The aim is to find the biaxial strain in the (0001) plane at which MoSiC2 (P6_3mc) reaches a strain normal to the plane of 1.5 %, to within 0.2 %. We use MACE-MPA-0 calculations, run in MACE 0.3.16. Calculations are only available at the following settings: -2, -1, +1 and +2 %.

The first run, at -1 %, gives 0.8 %. So far the result is too low. We know that a crystal that is stretched in a plane usually gets thinner across it, and that points the search toward -2 %. The run with -2 % gave 1.6 %. The run at -2 % gives 1.6 %, which meets the target. The search took two runs. If we interpolate between the runs, the value of exactly 1.5 % lies at about -1.88 %.